## Searching among crystals that contain silicon for a given effective hole mass

There are 12 crystals that contain silicon to choose from. We want one whose effective hole mass is 0.6 mₑ, within 0.1 mₑ, and we calculate one candidate at a time with PBE in GPAW. The atomic positions and cell shapes had already been relaxed with PBEsol. The present calculations start from those structures. The minimum direct gap of each candidate has been calculated before. These results are collected below.

```
candidate  structure  minimum direct gap (eV)
TiSi3C4         P3m1                    1.111
Si2GeSnO8         Pm                    2.373
TiSiO4        Pmn2_1                    1.705
Si3CO8          Cmmm                    2.113
SnSiO4        Pmn2_1                    1.818
SiGe2SnO8       Cmm2                    1.774
Si3Ge3N8          Pm                    3.421
Si3Ge5Sn2         C2                    0.702
SiGeO4        Pmn2_1                    2.922
MgZnSi2O6         R3                    4.793
HfSiC2            Cm                    0.902
NaSi            C2/c                    1.267
```

For crystals that contain silicon, earlier results suggest a pattern. Where the minimum direct gap is larger, the effective hole mass is mostly larger as well. We let this guide the search.

The first candidate is Si3Ge5Sn2, which gives 0.1 mₑ.

Too low. To bring the value up, we move to a larger minimum direct gap. The next candidate is SiGe2SnO8 with 1.774 eV, and it gives 1.4 mₑ.

Drawing a straight line through the last two results, we expect the target near a minimum direct gap of 1.114 eV. The closest remaining candidate is TiSi3C4 at 1.111 eV, and it gives 0.6 mₑ.

That value is near enough to the target, and we stop here with this crystal.